The pressure of Lu (Pm-3m) depends on the volume per atom. Which volume per atom gives -1.6 GPa, within 0.3 GPa? BLYP calculations in VASP 6.6.1 are used to find out. Runs are available only at 31.547, 32.918, 35.661, 37.033 and 38.405 Å³.

First run: 32.918 Å³, giving 1.2 GPa. Current value: too high. It is known that a smaller volume means a higher pressure. That points to 35.661 Å³, which gives -1.0 GPa. A linear estimate from the last two runs puts the target at about 36.4 Å³. The next run is at 37.033 Å³, the nearest setting. Result: -1.8 GPa. This is within the tolerance. The search ends.